### Tuning the volume per atom of B8AsPN6 (Pmm2) by pressure

For B8AsPN6 (Pmm2), which pressure gives a volume per atom of 9.724 Å³, within 0.040 Å³? Each run is a GFN1-xTB calculation in tblite. The set of possible settings is fixed. It consists of 0, 1.5, 3 and 4.5 GPa.

Start at 0 GPa. Result: 10.132 Å³.

Because pressure lowers the volume per atom and the current value is too high, the next setting to try is 3 GPa. This yields 9.459 Å³.

Draw a straight line through the last two results. It meets the target at roughly 1.8 GPa. Next run: 1.5 GPa, giving 9.733 Å³.

The target was 9.724 Å³. This result is within the tolerance, so the search ends.